### Finding the thickness of a film with (111) faces that gives NiCu2 (fluorite) a chosen mean nearest-neighbour distance

Here we look for the thickness of a film with (111) faces at which the mean nearest-neighbour distance of NiCu2 (fluorite) equals 2.3476 Å, within 0.0010 Å, based on PBE calculations in VASP. Runs are available only at the following settings: 6.3, 9.5, 12.7 and 15.9 Å.

The search starts at 6.3 Å, which gives 2.3351 Å. Since the first value, taken at one end of the available settings, was too low, the remaining candidates all lie on a single side. Next comes 9.5 Å, and it gives 2.3436 Å. That moved in the right direction, though not far enough. The next run, at 15.9 Å, gives 2.3563 Å. The target sits between what 9.5 Å and 15.9 Å give, so the run at 12.7 Å comes next and yields 2.3476 Å. This is close enough to 2.3476 Å, so no further runs are needed.

The table below lists all of these runs in the order in which they were made.

| thickness (Å) | mean nearest-neighbour distance (Å) |
|---|---|
| 6.3 | 2.3351 |
| 9.5 | 2.3436 |
| 15.9 | 2.3563 |
| 12.7 | 2.3476 |